Which of 11 crystals that contain aluminium has a band gap of 1.50 eV, within 0.10 eV? We calculate the band gap for one candidate at a time, using MS2 in VASP 6.6.1. Before these calculations, the structures had been relaxed with a different method, PBEsol.

The following table lists the mean atomic mass of the candidates, which is already known.

```
candidate   structure  mean atomic mass (u)
Al2InSb2As       P3m1                  81.2
Al4C3            R-3m                  20.6
AlInSbP          P3m1                  73.6
Al4Pt3Ir           Pm                 110.7
Al3GaB2N6          P1                  21.4
AlW3             R-3m                 144.6
Sc2AlBiO6          R3                  42.2
ScAl3B2N6          P1                  19.3
AlFeCo2          Cmmm                  50.2
Al6SbAs3P2         Cm                  47.5
Al6Ni            Cmcm                  31.5
```

I used a trend from earlier results for crystals that contain aluminium. In these, a higher mean atomic mass mostly comes with a smaller band gap.

We start with Al4Pt3Ir. The result is 0.00 eV. The result is below the target. The next candidate should have a lower mean atomic mass. We choose AlInSbP, at 73.6 u. It gives 0.48 eV. This is too low. So we pick a crystal with a lower mean atomic mass: Al6SbAs3P2, with 47.5 u. It gives 1.56 eV. This is within the tolerance of the target. So this is the crystal we were looking for.